The task is to find the biaxial strain in the (001) plane at which the volume per atom of HfNi2Si2 (I4/mmm) reaches 13.42 Å³, within 0.02 Å³. Each run is a PBE calculation in VASP 6.6.1. Only the settings -1.6, -0.8, 0, +0.8 and +1.6 % are supported for runs.

The first run, at 0 %, gives 13.64 Å³. The current value is too high. Since stretching a crystal usually gives it more volume, the next run uses -1.6 %, which gives 13.43 Å³. That lies within the tolerance, which ends the search.